**Search over pressure for a chosen volume per atom of GaP (zinc blende)**

The aim is to find the pressure that brings the volume per atom of GaP (zinc blende) to 19.2 Å³, with a tolerance of 0.1 Å³. Runs were done with PBEsol in Quantum ESPRESSO 7.5. Only a fixed set of settings can be used for the runs, namely 0, 2, 4 and 8 GPa.

The first run, at 8 GPa, gives 18.6 Å³.

The value so far is too low. Since pressure lowers the volume per atom, the next run uses 4 GPa, which gives 19.2 Å³. That lies within the tolerance, and no further runs were needed.